The target is a Young's modulus of 393.1 GPa for BP (zinc blende), with a tolerance of 3.0 GPa. The setting to be varied is the pressure. All runs use PBEsol in VASP. Runs are possible at 0, 5, 10 and 20 GPa, and at no other setting.

A first calculation at 0 GPa yields 371.1 GPa.
The value from the first run is too low. That run used the outermost setting, so nothing lies further in that direction. We therefore turn to 10 GPa, and obtain 409.7 GPa.
On a linear estimate, the target lies at about 5.7 GPa. The nearest setting we can use is 5 GPa. There the value is 391.4 GPa.
This is within the tolerance. No further run is needed.